The question is at which biaxial strain in the (001) plane the strain normal to the plane of SiTe2 (Ibam) reaches −0.027 %, within 0.006 %. Calculations with r2SCAN+D3(BJ) in the unnamed plane-wave code provide the answer. Calculations are available only at -1.5, -0.75, +0.75 and +1.5 %, so the search is confined to these settings.

Starting at +0.75 %, the calculation gives −0.014 %.

Because a crystal that is stretched in a plane usually gets thinner across it, a result that is too high points to the side of the range where +1.5 % lies, and the run at that setting gave −0.045 %. The search thus closes without a match. The results at +0.75 % and +1.5 % lie on either side of the target of −0.027 %, with +0.75 % the nearer at −0.014 %, but neither is within the tolerance. Joining the two results by a straight line puts the target at approximately +1.06 %.